From a set of 12 crystals of space group Cmmm, a crystal with a formation energy of −2.879 eV/atom, within 0.100 eV/atom, is to be found. For this, LDA calculations in GPAW are carried out on one candidate after another. The following table gives, for each candidate, the mean nearest-neighbour distance taken from earlier calculations.

| candidate | mean nearest-neighbour distance (Å) |
|---|---|
| ZrTiO4 | 1.97 |
| TiSiO4 | 1.82 |
| NiPd3Si8 | 2.39 |
| TiPbO4 | 1.98 |
| SnSiO4 | 1.83 |
| VMo | 2.58 |
| ZrSi | 2.72 |
| VFeO4 | 1.85 |
| TaW3 | 2.71 |
| LiGaBr4 | 2.51 |
| TiTaAl6 | 2.67 |
| Al7Ag | 2.79 |

Earlier results show a trend for crystals of space group Cmmm: those with a larger mean nearest-neighbour distance mostly have a higher formation energy. Candidates are chosen with this in mind.

1. The first candidate is TaW3, with a calculated formation energy of −0.065 eV/atom.
2. Because the result lies above the target, the choice falls on a crystal with a smaller mean nearest-neighbour distance, namely VFeO4 (1.85 Å). The calculated value is −2.170 eV/atom.
3. This is above the target, so a crystal with a smaller mean nearest-neighbour distance is taken next. The choice is TiSiO4, whose mean nearest-neighbour distance is 1.82 Å, and it gives −3.173 eV/atom.
4. To bring the result up, a candidate with a larger mean nearest-neighbour distance is needed. The next calculation is for SnSiO4, with a mean nearest-neighbour distance of 1.83 Å, and gives −2.431 eV/atom.

After four runs, the search ends without a crystal at the target of −2.879 eV/atom. The results obtained and the search rule place the expected mean nearest-neighbour distance between 1.82 Å and 1.83 Å, but no candidate that remains untested lies in that range. The nearest value was recorded for TiSiO4, at −3.173 eV/atom.